Screening of films that contain carbon for a target work function

Among 14 films that contain carbon, a crystal with a work function of 4.501 eV within 0.040 eV is sought. The candidates are calculated one after another with PBEsol in VASP.

As a starting point, the mean nearest-neighbour distance of each candidate, as determined in earlier calculations, is shown below.

```
candidate          crystal structure                    film  mean nearest-neighbour distance (Å)
Si2C3(001)                      C2/m                  16.9 Å                                1.686
HfC(110)                   rock salt                   9.8 Å                                2.213
TaWC(11-20)                     P3m1                   6.1 Å                                2.085
Ta6Nb3C2N7(10-10)                  –  14 Å, C at the surface                                2.056
VWCN(11-20)                      R3m                   6.0 Å                                1.941
HfTiC(010)                      Cmmm                   3.8 Å                                2.139
Ti2CN(11-20)                    R-3m                   9.0 Å                                2.047
TaC(110)                 zinc blende                  10.2 Å                                2.038
HfNbCN(11-20)                   P3m1                   4.6 Å                                2.058
YScC(11-20)                        –  7 Å, Sc at the surface                                2.195
SiC(100)                        Pmma                   6.0 Å                                1.739
CeNi2B2C(100)                 I4/mmm                   5.4 Å                                1.828
ZrHfC2(110)                   P4/mmm                   7.0 Å                                2.262
HfTaCN(11-20)                    R3m                   7.9 Å                                2.120
```

In earlier results for films that contain carbon, crystals with a larger mean nearest-neighbour distance were mostly found to have a smaller work function, and this was taken into account in choosing the next candidate.

The first candidate is HfNbCN(11-20), for which a work function of 3.856 eV is obtained.

The value is too low, and CeNi2B2C(100), having a smaller mean nearest-neighbour distance of 1.828 Å, is therefore examined. It gives 3.906 eV.

The result lies below the target. Accordingly, Si2C3(001), whose mean nearest-neighbour distance of 1.686 Å is smaller, is calculated next and gives 5.376 eV.

From a straight line through the last two points, the target is expected near a mean nearest-neighbour distance of 1.771 Å. Among those remaining, SiC(100) (1.739 Å) is nearest, and its calculation gives 4.388 eV.

After four runs, the search was concluded without a match. A mean nearest-neighbour distance between 1.686 Å and 1.739 Å is indicated for the sought crystal by the guiding rule and the data collected, but no untried candidate lies within that range. The nearest result was that of SiC(100), 4.388 eV.